Using PBE in FLEUR, we will search for the strain along [11-20] under uniaxial stress at which the band gap of GaP (wurtzite) comes to 1.06 eV, allowing a deviation of 0.01 eV. You cannot pick any value you like here. Runs are possible at -1.2, 0, +1.2 and +2.4 %, and at no other settings.

Starting at 0 %, the result is 1.29 eV.

That is too high. With only one run, we do not yet know which way to go, so a second run is made at +1.2 %. It gives 1.17 eV.

Using a straight line through the two latest results, the estimate is about +2.3 %. The closest setting we can use is +2.4 %, and it yields 1.05 eV.

Since this lies within the tolerance, no further runs are needed.

To keep track of what we did, the next table gathers each run in the order it was made.

| strain (%) | band gap (eV) |
|---|---|
| 0 | 1.29 |
| 1.2 | 1.17 |
| 2.4 | 1.05 |